## Adjusting share of Ga replaced by In to set the band gap of GaS (P6_3/mmc)

The question is at which share of Ga replaced by In the band gap of GaS (P6_3/mmc) equals 1.4 eV, to within 0.1 eV. It is answered by rev-vdW-DF2 calculations carried out in VASP. Runs are available only at the following settings: 0, 25, 62.5, 87.5 and 100 %.

The first run is made at 87.5 % and gives 0.6 eV. This is below the target. One run does not show in which direction to move, so a second run is made at 100 %. It gives 0.5 eV. Since the last step increased the deviation, the search moves to 62.5 %, on the other side. It gives 0.8 eV.

Moving further in the same direction, to 25 %, gives 1.1 eV. The change was in the right direction but too small. Continuing to 0 % gives 1.4 eV. The search is terminated: the tolerance is satisfied after five runs.